Among 11 crystals of space group Pmmm, a crystal is sought whose Young's modulus is 55 GPa ± 7 GPa. Candidates are calculated one by one with PET-OMat-S in UPET.

Earlier calculations give the following values of mean nearest-neighbour distance for the candidates.

```
candidate     mean nearest-neighbour distance (Å)
FeNi2Pt                                      2.53
Sn2Pb2TeSe2S                                 3.04
FeCo2Ni                                      2.49
ErScC4                                       1.88
MnNiPdPt                                     2.68
TiAlCoIr                                     2.59
Fe2Co3Au3                                    2.62
HfTaGa4                                      2.65
HfNb3O8                                      2.06
Cd2Sn2TeSe3                                  2.95
Fe2CoAu                                      2.48
```

The choice is guided by earlier results for crystals of space group Pmmm, in which a larger mean nearest-neighbour distance was mostly accompanied by a lower Young's modulus.

1. The first candidate is HfTaGa4, with a Young's modulus of 138 GPa.
2. The value is above the target, which calls for a larger mean nearest-neighbour distance. Sn2Pb2TeSe2S, at 3.04 Å, gives 56 GPa.

The tolerance is met, and this crystal is the one looked for. The search took two runs.